Among 14 crystals that contain gold, which reaches a mean nearest-neighbour distance of 2.8744 Å to within 0.0200 Å? Calculations with GPAW at the PBE level, one crystal at a time, decide it. The known mean atomic mass of each candidate:

```
candidate,structure,mean atomic mass (u)
Fe3Au3O8,R32,63.3
Cd2Ag4AuPd,R-3m,120.0
Ga3Au3Sn2,Pmm2,129.7
AgAu2Sn,F-43m,155.1
Sr2AgAuAs2,P-6m2,105.0
GaIn3Ag3Au,Amm2,116.8
KAu3S2,C2/m,115.7
CuAu2Sn3,P-3m1,135.6
Ag2AuSn,Heusler,132.9
LiMg2Au,Heusler,63.1
RbNaAu2,Heusler,125.6
AuPdSn2,P-3m1,135.2
InAu,P4/mmm,155.9
Na2YAuF6,Fm-3m,44.6
```

For crystals that contain gold, earlier results mostly pair a higher mean atomic mass with a larger mean nearest-neighbour distance, and this guides the search.

The search begins with Na2YAuF6, at 2.4018 Å. Below the target, hence Sr2AgAuAs2 next, whose mean atomic mass of 105.0 u is higher. Result: 2.8794 Å. This lies close enough to the target of 2.8744 Å, which makes this crystal the answer.